The aim is to find, among 9 crystals that contain zirconium, a crystal whose effective hole mass equals 1.8 mₑ to within 0.1 mₑ. Candidates are evaluated successively by WC calculations with SIESTA.

Previously calculated values of the band gap are available for all candidates and are reported in the table that follows.

\begin{tabular}{lr}
\hline
candidate & band gap (eV) \\
\hline
KLaZr2O6 (Amm2) & 3.0 \\
ZrSiO4 (I4\_1/amd) & 4.6 \\
SrZrO3 (R3m) & 3.3 \\
Sr2ZrSnO6 (Fm-3m) & 3.9 \\
ZrSe2 (Pca2\_1) & 0.5 \\
ZrRuTe (half-Heusler) & 1.0 \\
ZrSiC2 (P3m1) & 0.8 \\
Zr2HfTiS4O4 (C2) & 0.6 \\
Sr2ZrO4 (I4/mmm) & 3.1 \\
\hline
\end{tabular}

Among crystals that contain zirconium, previous calculations indicate that a larger band gap generally accompanies a larger effective hole mass, and the selection is made accordingly.

Calculation of the effective hole mass of ZrRuTe, the first candidate, gives 0.7 mₑ. The value lies below the target. The next candidate, Sr2ZrSnO6, has a larger band gap of 3.9 eV and gives 1.2 mₑ. With the result too low, ZrSiO4 is selected for its larger band gap (4.6 eV). Its calculated value is 2.2 mₑ. After three runs, no crystal satisfying the criterion was identified. The closest result is 2.2 mₑ for ZrSiO4. According to the guiding rule and the data collected, the sought crystal should exhibit a band gap between 3.9 eV and 4.6 eV, and none of the candidates not yet examined lies there.